Log: screening films that contain scandium by ionisation energy

I want to find which of 12 films that contain scandium has an ionisation energy of 7.136 eV, within 0.100 eV. I calculate the ionisation energy for one candidate at a time with PBE in GPAW 26.7.0. From earlier calculations I already have the band gap of each candidate:

| candidate | crystal structure | film | band gap (eV) |
|---|---|---|---|
| Sc2Al2InN5(110) | C2/m | 11.7 Å | 0.7 |
| ScInO3(001) | C2/m | 6.6 Å | 2.5 |
| Sc2TiSiO7(010) | Cm | 8.8 Å | 3.8 |
| Sc5InN6(100) | C2/m | 6.8 Å | 0.9 |
| ScAl2GaN4(010) | Cm | 8.1 Å | 2.2 |
| ScAlN2(110) | P4/mmm | 8.7 Å | 1.4 |
| Sc3In2N5(010) | Immm | 6.9 Å | 1.2 |
| Sc2AlIn2N5(010) | Imm2 | 6.9 Å | 0.9 |
| ScTaO4(001) | P2/c | 10.3 Å | 3.3 |
| ScN(001) | rock salt | 4.5 Å | 0.5 |
| La2ScInO6(010) | P2_1/c | 8.6 Å | 2.6 |
| Sc2Si2O7(110) | C2/m | 15.4 Å | 4.0 |

I go by a trend among films that contain scandium: a larger band gap usually comes with a higher ionisation energy.

1. Candidate 1 is ScAl2GaN4(010). Result: 4.984 eV.
2. The result is below the target, so I picked Sc2Si2O7(110), with a larger band gap of 4.0 eV. Result: 7.145 eV.

Good enough: this crystal meets the target, and it took two runs.